**Matching a required band gap within a set of crystals that contain selenium**

Which of 8 crystals that contain selenium has a band gap of 0.589 eV, within 0.030 eV? Candidates were calculated one at a time using AM05 in Elk. The structures were not relaxed in these runs. They had been relaxed earlier with r2SCAN.

The table below gives the known mean atomic mass for every candidate.

| candidate | mean atomic mass (u) |
|---|---|
| PdSbSe (P2_13) | 102.4 |
| CdSe (zinc blende) | 95.7 |
| AlAgSe2 (P-4m2) | 73.2 |
| ZnHgSe2 (P3m1) | 106.0 |
| LaSeO (Cmce) | 78.0 |
| Ca2SeS (P4/mmm) | 47.8 |
| CdSe (wurtzite) | 95.7 |
| CdSe (rock salt) | 95.7 |

The choice was guided by earlier results for crystals that contain selenium, among which a higher mean atomic mass mostly went with a smaller band gap.

The initial candidate, Ca2SeS, yielded a band gap of 2.133 eV. The value was above the target. CdSe (zinc blende) followed, with a higher mean atomic mass of 95.7 u, and yielded 0.528 eV. Since the value fell short of the target, LaSeO was chosen for its lower mean atomic mass of 78.0 u. The result was 0.581 eV. This crystal fulfilled the target, 0.589 eV, and the search ended after three runs.